The search for a given shear modulus among crystals that contain nitrogen

Calculations with HSE06 in the unnamed plane-wave code are used to find, among 10 crystals that contain nitrogen, a crystal with a shear modulus of 301 GPa, within 8 GPa. The candidates are treated one at a time. Values of the volume per atom, obtained in earlier calculations, are available for all candidates and are given below.

```
candidate    structure  volume per atom (Å³)
VN             WC type                 8.276
Cu3N         ReO3 type                13.900
ScAlN2           P-4m2                12.322
Si3Ge2SnN8          Pm                11.942
MgZrN2            P3m1                12.589
AsNO        I2_12_12_1                15.060
YTaN2         P6_3/mmc                11.920
TiMo3N4          P-3m1                 9.680
Ta3MoN4          P-6m2                10.474
TaNbN           P4/nmm                12.959
```

For crystals that contain nitrogen, previous results suggest that the volume per atom and the shear modulus tend to move in opposite directions: those with a larger volume per atom mostly have a lower shear modulus. This serves as a guide in the present search. The calculation for TiMo3N4, taken first, gives 230 GPa. To raise the result, a candidate with a smaller volume per atom is selected, namely VN (8.276 Å³). It yields 301 GPa. The result matches the target of 301 GPa within the tolerance, so this crystal is identified as the one sought.